**Searching crystals that contain indium for a given shear modulus**

Among 12 crystals that contain indium, I looked for one with a shear modulus of 17 GPa, give or take 2 GPa. Each candidate was calculated separately with PBEsol in the unnamed code. Here is the formation energy for each candidate, taken from earlier calculations:

```
candidate   structure  formation energy (eV/atom)
Al2GaInS6          R3                       −0.83
AlIn3N4         P-43m                       −0.32
AlGa2InO6       P-3m1                       −2.04
AlIn4P5           R3m                       −0.26
GaInP2          P-4m2                       −0.29
In2CuSbSe2      I-4m2                       −0.24
AlInB2P4         Amm2                       −0.09
Y2ScInN4          R3m                       −1.36
GaInSb2          R-3m                        0.02
ScIn3O6            R3                       −2.11
In2TeS2            Cc                       −0.43
GaIn2P3          P3m1                       −0.25
```

The earlier results for crystals that contain indium point to a trend: a higher formation energy mostly goes along with a lower shear modulus. That's what guides the choice here.

The first candidate is Al2GaInS6, and its shear modulus comes out at 42 GPa. Since the result is above the target, I picked a crystal with a higher formation energy, In2CuSbSe2 with −0.24 eV/atom, and got 20 GPa. From the last two results, a linear estimate gives a formation energy of about −0.16 eV/atom. Of the remaining crystals, AlInB2P4 is nearest with −0.09 eV/atom. Its result is 64 GPa. AlInB2P4 went in the opposite direction to what the formation energy suggested, so the formation energy is only a rough guide. Since the result is above the target, I picked a crystal with a higher formation energy, GaInSb2 with 0.02 eV/atom, and got 16 GPa. This one meets the target of 17 GPa, so the search ends here after four runs.